We ask at which pressure the elastic constant C44 of TlBiS2 (R-3m) reaches 55 GPa, within 1 GPa. We answer this with PBEsol calculations in VASP. Calculations are available only at 0, 2, 4 and 6 GPa.

The first run, at 2 GPa, gives 40 GPa. The result lies below the target. A second run at 4 GPa is needed to find the direction. It yields 48 GPa. We draw a straight line through the last two results. It reaches the target at about 5.8 GPa. At 6 GPa, the nearest option, we obtain 55 GPa. This is within the tolerance, so no further run is needed.